The task is to find which of 14 crystals that contain zirconium has an effective hole mass of 2.59 mₑ, within 0.09 mₑ. The effective hole mass is calculated for one candidate at a time with PBEsol in VASP. The geometries were not relaxed in these calculations but taken from an earlier relaxation with PBE. The table below lists the band gap of the candidates, taken from previous calculations.

| candidate | band gap (eV) |
|---|---|
| Zr2HfSiO8 (I-4) | 4.057 |
| NaZr2HO5 (Cm) | 2.826 |
| ZrHfSi2O8 (Pm) | 4.171 |
| Y2ZrHgO6 (P2_1/c) | 2.326 |
| Zr3HfS8 (I-42m) | 0.886 |
| BaCaZr2O6 (I-42m) | 3.598 |
| Ba2ZrTiO6 (P4/mmm) | 2.139 |
| ZrHfTi2O8 (Imm2) | 2.244 |
| MgZr4ZnO10 (Amm2) | 4.212 |
| ZrSn2PbO6 (P4/mmm) | 1.330 |
| ZrHfSiGeO8 (I-4) | 3.954 |
| Li2ZrWO6 (R3) | 3.025 |
| NaZr2BiO6 (C2/m) | 3.224 |
| ZrTi2GeO8 (Imm2) | 1.397 |

Earlier results for crystals that contain zirconium show that those with a larger band gap mostly have a larger effective hole mass. This trend guides the choice of candidates here.

The first calculation, for Ba2ZrTiO6, yielded 1.22 mₑ.

As the value is too low, the search moved to a larger band gap, choosing ZrHfSi2O8 (4.171 eV). The calculation gave 2.59 mₑ.

This identifies the crystal in question, and no further candidates were examined.